Finding the share of Ge replaced by Si that gives FeRhGe (P-62m) a chosen formation energy

We want to know at which share of Ge replaced by Si the formation energy of FeRhGe (P-62m) reaches -0.455 eV/atom, within 0.010 eV/atom. We answer this with SevenNet-l3i5 calculations in SevenNet 0.13.0. Runs are available at 0, 33.3, 66.7 and 100 % and at no other settings.

Starting at 100 %, we get a result of -0.505 eV/atom.
With the starting setting at the edge of what is available and its result below the target, the search can only proceed in one direction. It moves to 33.3 %, where the calculation returns -0.352 eV/atom.
A straight line through the last two runs reaches the target at about 78 %. The nearest available setting is 66.7 %, which gives -0.450 eV/atom.
This is within the tolerance, so the search is complete.